## Minimum direct gap among crystals of space group Cm

In this part we want to find which of 8 crystals of space group Cm has a minimum direct gap of 1.473 eV, within 0.050 eV. The minimum direct gap is calculated for one candidate at a time with GLLB-SC in GPAW 26.7.0. The geometries were relaxed first, using PBE+D3(BJ), and then kept fixed for these calculations.

We already have the mean atomic mass for all candidates. It is given in the following table.

| candidate | mean atomic mass (u) |
|---|---|
| Mo3SeS5 | 58.6 |
| GaIn3Te2Se2 | 103.4 |
| Hf3SeS5 | 86.1 |
| BiSb3Te3S3 | 105.3 |
| W2SeS3 | 90.5 |
| SnSeS | 76.6 |
| MoTeS | 85.2 |
| Ta2BiPS4O4 | 66.2 |

Our choice was guided by earlier results for crystals of space group Cm, where those with a higher mean atomic mass mostly have a smaller minimum direct gap.

For SnSeS, our first candidate, we get a minimum direct gap of 1.676 eV. This is higher than we want, so we went to MoTeS, whose mean atomic mass of 85.2 u is higher. We get 1.502 eV. That is close enough, so this is the one.